Using Stillinger-Weber in LAMMPS, we calculate the bulk modulus of 13 crystals of space group Cm that contain selenium one by one until we find a bulk modulus of 48 GPa within 1 GPa.

Earlier calculations give the mean nearest-neighbour distance of each candidate, as listed in the table below.

\begin{tabular}{lr}
\hline
candidate & mean nearest-neighbour distance (Å) \\
\hline
Zn3Cd3SeS5 & 2.408 \\
Cd5SeS4 & 2.534 \\
Cd4HgTe2Se3 & 2.663 \\
Zn5CdSe2S4 & 2.390 \\
Zn4Cd2Se3S3 & 2.419 \\
ZnCd2Hg3Te3Se3 & 2.635 \\
Zn4CdTe2Se2S & 2.477 \\
Zn2Cd4Te3Se3 & 2.577 \\
Hg5Te4Se & 2.734 \\
ZnCd6Te6Se & 2.710 \\
Hg6Te3SeS2 & 2.622 \\
Cd3Hg3Te3SeS2 & 2.615 \\
Cd10Se9S & 2.600 \\
\hline
\end{tabular}

Among crystals of space group Cm that contain selenium, a larger mean nearest-neighbour distance has so far mostly gone with a lower bulk modulus. This guides the choice of the next candidate.

Our first candidate, ZnCd2Hg3Te3Se3, gives 50 GPa.

That is too high, so the next candidate has a larger mean nearest-neighbour distance: Cd4HgTe2Se3, with 2.663 Å. It gives 48 GPa.

This crystal matches the target of 48 GPa, and the search ends after two runs.